### Screening crystals that contain potassium for a given transverse speed of sound

The goal is a crystal with a transverse speed of sound of 1.987 km/s. A deviation of up to 0.040 km/s is accepted. There are 11 crystals that contain potassium to choose from. We calculate them one by one with PBEsol in VASP 6.6.1.

For all candidates, the mean atomic mass is known in advance. It is given below.

\begin{tabular}{lrr}
\hline
candidate & structure & mean atomic mass (u) \\
\hline
KPbF3 & cubic perovskite & 60.66 \\
K2HCl & P4/mmm & 28.66 \\
KTlBr2 & P-3m1 & 100.82 \\
KInSn & half-Heusler & 90.88 \\
CsKIBr & P4mm & 94.70 \\
CsKS & P4/nmm & 68.02 \\
K2CuBr4 & P4/mmm & 65.91 \\
CsK3H4 & Pm-3m & 31.78 \\
K3NaTeSeO6 & P3 & 36.90 \\
KLiTe & P4/nmm & 57.88 \\
KNa & CsCl type & 31.04 \\
\hline
\end{tabular}

Among crystals that contain potassium, earlier results link a higher mean atomic mass to a lower transverse speed of sound in most cases. This guides the search. The first candidate is CsKS. Its transverse speed of sound comes out at 1.536 km/s. Too low. The next candidate should have a lower mean atomic mass. CsK3H4, at 31.78 u, gives 2.111 km/s. A straight line through the last two results puts the target at a mean atomic mass of about 39.60 u. Of the crystals left, K3NaTeSeO6 comes nearest, with 36.90 u. It gives 1.952 km/s. This is the crystal that was looked for. The search took three runs.